Among 16 crystals of space group Immm, I searched for one with a Fermi velocity of 12.9 ×10⁵ m/s, within 0.3 ×10⁵ m/s. The calculations used PBE in VASP 6.6.1, one candidate per run. From earlier calculations we have the volume per atom for each candidate:

```
candidate	volume per atom (Å³)
RhRu2	13.87
VNi2	11.46
Pt2Os	15.08
InNi2Bi	17.74
ZrNiGe2	17.17
NiCu2	11.54
Ag2Pd	16.87
VPt2	14.69
Ni2Pd	12.50
CdAg2	18.87
TiTaSi2	15.28
TiRu3	14.33
Ta2GeC	15.27
AlMo3	15.55
ZrWGe2	17.61
InNi2Sb	16.51
```

Earlier results tell us something about crystals of space group Immm. When the volume per atom is larger, the Fermi velocity is mostly higher too. I relied on that.

The search began with ZrNiGe2. That gives 4.2 ×10⁵ m/s.

That is too low. So the next candidate has a larger volume per atom: CdAg2, at 18.87 Å³. It gives 13.1 ×10⁵ m/s.

That settles it, after two runs in total.